The goal here is to find the biaxial strain in the (001) plane at which MgGa4CdO8 (F-43m) has a band gap of 3.92 eV, within 0.01 eV. We answer this with HSE06@PBE, using GPAW. Before these calculations, the structures had been relaxed with another method, PBEsol. Calculations are available at -2, -1, 0, +1 and +2 % and at no other settings.

The first run, at 0 %, gives 3.88 eV. That is too low. To find out which way to move, a second run at -1 % is needed. It gives 3.90 eV. If we draw a straight line through the last two results, it meets the target at roughly -2.0 %. We use the closest setting, -2 %, and obtain 3.92 eV. With this result close enough to 3.92 eV, the search ends after three runs.